Sought: the strain along [0001] under uniaxial stress at which SiC (wurtzite) has a volume per atom of 10.27 Å³, within 0.01 Å³. Calculated with PET-OMAD-S in UPET. The available settings are limited to -1.5, -1, -0.5 and 0 %.

A first run at 0 % yields 10.36 Å³. So far the result is too high, and because stretching a crystal usually gives it more volume, the search moves to −0.5 %: 10.31 Å³.

The last two runs, joined by a straight line, put the target at about −0.90 %. The run at −1 %, nearest available, gives 10.27 Å³. The result is within the tolerance, and the search stops.

Each run described above appears in the following table, in chronological order.

```
strain (%)  volume per atom (Å³)
0                          10.36
−0.5                       10.31
−1                         10.27
```